### Search over pressure for the lattice parameter c of ZrHfPb2O6 (P4/mmm)

The aim was a lattice parameter c of 8.24 Å for ZrHfPb2O6 (P4/mmm), with a tolerance of 0.01 Å, reached by varying the pressure. All runs were done in MACE at the MACE-MPA-0+D3(BJ) level. Runs were available for 0, 2, 4 and 6 GPa, and only for these.

A first run was made at 2 GPa. It gave 8.29 Å. The value so far was too high. Because pressure usually shortens the lattice parameters, the next run used 4 GPa, which gave 8.26 Å. Taking a straight line through the previous two runs, the target lay at about 5.3 GPa. 6 GPa was the nearest setting available and gave 8.23 Å. With this the target of 8.24 Å was met within the tolerance, and the search stopped.